**Volume per atom across crystals of four elements**

Goal: find, among 9 crystals of four elements, a crystal whose volume per atom is 10.74 Å³ within 0.60 Å³. Calculations use PBEsol in VASP, one candidate at a time. The mean atomic mass of each candidate is already known and is listed below.

| candidate | structure | mean atomic mass (u) |
|---|---|---|
| Al2AgAuO4 | C2/m | 53 |
| Zn2Cd4Se5S | P3m1 | 84 |
| GaAgTeSe | Cc | 96 |
| Al3NiPtRh | P3m1 | 73 |
| ScInC3N6 | Cm | 25 |
| InAgTeSe | Pmm2 | 107 |
| CsSbP2O8 | P-3 | 37 |
| AlIn3AsN3 | P3m1 | 61 |
| Al2In2AsP3 | R3m | 56 |

For crystals of four elements, past results show a higher mean atomic mass usually together with a larger volume per atom. Candidates are picked accordingly. Zn2Cd4Se5S is calculated first and gives 25.67 Å³. Above target, so the next pick is ScInC3N6, whose mean atomic mass, 25 u, is lower. Result: 11.17 Å³. This is the crystal we were looking for, so the search stops here.